### Choosing the share of Al replaced by Ga that gives AlAs (zinc blende) a wanted volume per atom

The question is at which share of Al replaced by Ga the volume per atom of AlAs (zinc blende) reaches 23.74 Å³, within 0.02 Å³. Calculations with PBE in GPAW answer it. The available settings are limited to 0, 25, 50 and 75 %.

We begin with a run at 25 %. This gives 23.68 Å³. The first value lies below the target. One run cannot tell which way to move. A second run at 75 % gives 23.87 Å³. By a linear estimate, the target lies at about 41 %. We take the nearest available setting, 50 %. The result is 23.78 Å³. The search ends without a match. The target 23.74 Å³ falls between the results of the neighbouring settings 25 % and 50 %. Neither lies within the tolerance. The best of the two is 50 %, at 23.78 Å³. Interpolating linearly, the target would be reached near 40 %.